For Ta (bcc), the Drude plasma energy depends on biaxial strain in the (001) plane. Which value gives 8.82 eV, within 0.01 eV? r2SCAN calculations in the unnamed code decide. Each run must use one of the listed settings. These are -0.5, 0, +0.5 and +1 %.

The first run, at +1 %, gives 8.76 eV. Because the first run sat at the end of the range and came out too low, only one side can be searched. 0 % is tried next. It yields 8.87 eV. By a straight line through the last two points, the target lies at about +0.45 %. The run at +0.5 %, the nearest setting, gives 8.82 eV. This is within the tolerance. The search ends.

Here are the runs, in the order in which they were carried out.

| strain (%) | Drude plasma energy (eV) |
|---|---|
| 1 | 8.76 |
| 0 | 8.87 |
| 0.5 | 8.82 |